Which of 12 films with (11-20) faces has an ionisation energy of 5.92 eV, within 0.07 eV? The ionisation energy is calculated with RPBE in VASP 6.6.1, one candidate at a time. All crystal structures had first been relaxed with PBE. For each candidate, the band gap from earlier calculations is as follows.

| candidate | crystal structure | film | band gap (eV) |
|---|---|---|---|
| InBP2(11-20) | R3m | 3.7 Å | 1.2 |
| GaAlSb2(11-20) | R3m | 8.8 Å | 0.8 |
| SiGe5(11-20) | P3m1 | 4.0 Å, H-capped | 2.0 |
| PbAs2O6(11-20) | P-31m | 10.0 Å | 2.9 |
| SiGe2C(11-20) | P3m1 | 7.2 Å | 0.2 |
| GaInSbAs(11-20) | R3m | 4.4 Å | 1.3 |
| Ge3Sn(11-20) | R3m | 6.4 Å, H-capped | 1.0 |
| GaAs(11-20) | wurtzite | 10.1 Å | 1.2 |
| GeTe(11-20) | R3m | 16.9 Å | 0.7 |
| AlInO3(11-20) | R3c | 10.4 Å | 1.8 |
| Ga2SbAs(11-20) | R3m | 8.5 Å | 0.8 |
| MgZnSeS(11-20) | P3m1 | 6.1 Å | 2.8 |

The choice is guided by earlier results for films with (11-20) faces: where the band gap is larger, the ionisation energy is mostly higher as well. GeTe(11-20) is run first and yields 4.64 eV. To bring the value up, SiGe5(11-20) follows, whose band gap of 2.0 eV is larger. Result: 4.91 eV. Too low, so next is PbAs2O6(11-20), with its larger band gap (2.9 eV). It comes out at 7.19 eV. Too high. Next comes MgZnSeS(11-20), with a smaller band gap of 2.8 eV, giving 5.93 eV. The match to 5.92 eV identifies this crystal as the one sought. Four runs were made in all.